Adjusting the ionisation energy of Ge3Sn (P3m1) by varying the thickness of a hydrogen-capped film with (11-20) faces

The question is at which thickness of a hydrogen-capped film with (11-20) faces the ionisation energy of Ge3Sn (P3m1) reaches 4.8 eV, within 0.1 eV. Calculations with r2SCAN in the unnamed code provide the answer. All calculations start from geometries that had been relaxed with PBEsol. Calculations are available only at 4.2, 6.2, 8.3 and 10.4 Å, so the search is confined to these settings.

The first calculation, at 6.2 Å, gives 5.1 eV.
The value is too high, but the direction of the required change is not yet known. A calculation at 10.4 Å gives 4.6 eV.
Between 6.2 Å and 10.4 Å the value passes through the target, so 8.3 Å is chosen next. It gives 4.8 eV.
That result falls within the tolerance, which brought the search to an end.